This search covers 8 crystals of space group P-3m1 that contain carbon. The goal is a minimum direct gap of 2.3 eV within 0.1 eV, and candidates are calculated one after another using HSE06@PBE in GPAW 26.7.0. Structural relaxation was done separately, with PBE, ahead of the calculations reported here. The candidates and their known mean atomic mass are listed below.

| candidate | mean atomic mass (u) |
|---|---|
| Lu3C2I | 113 |
| MgAl2C2 | 20 |
| SiCO4 | 17 |
| K2PtC2 | 59 |
| Cs2PtC2 | 97 |
| K2PdC2 | 42 |
| MgB2C2 | 14 |
| Cs2PdC2 | 79 |

Among crystals of space group P-3m1 that contain carbon, a higher mean atomic mass has mostly gone with a smaller minimum direct gap in earlier results, and this guides which candidate to try next.

1. We start with MgAl2C2. It gives 3.8 eV.
2. Too high. We move to a crystal with a higher mean atomic mass, namely K2PtC2 (59 u), which gives 1.7 eV.
3. The last two results, joined by a straight line, indicate a mean atomic mass of about 48 u. The next candidate is therefore K2PdC2, whose mean atomic mass of 42 u is closest, and the calculation gives 2.4 eV.

That result is within the tolerance, so this crystal is the one sought.